Problem: at which biaxial strain in the (110) plane does the strain normal to the plane of Ti (fcc) reach 1.33 %, to within 0.30 %? We answer this with PBE calculations in GPAW. Keep in mind that calculations are available only at -3, -1.5, +1.5 and +3 %, so the answer has to be one of these settings.

At +3 %, the first calculation yields −2.55 %. So far the result is too low. Recall that a crystal that is stretched in a plane usually gets thinner across it. Following that, we try −1.5 % next and obtain 1.43 %. The target is met within the tolerance, and the search is complete. An interpolation between the calculated points puts the exact value of 1.33 % at roughly −1.39 %.